We look for the biaxial strain in the (001) plane at which Li2GaRh (F-43m) has a density of 6.04 g/cm³. A deviation of up to 0.01 g/cm³ is accepted. Each run is an N12 calculation with VASP. The list of possible settings is fixed: -2.4, -1.2, 0, +1.2 and +2.4 %. Runs at other settings are not possible.

Starting point: 0 %. This gives 5.99 g/cm³.
The last result is too low. The relevant physics is that stretching a crystal usually lowers its density. −2.4 % lies on the side this suggests. Its result is 6.08 g/cm³.
From a linear estimate, the target lies at about −1.3 %. We pick −1.2 %, the nearest available setting, and get 6.04 g/cm³.
That is within the tolerance of the target. The search ends here.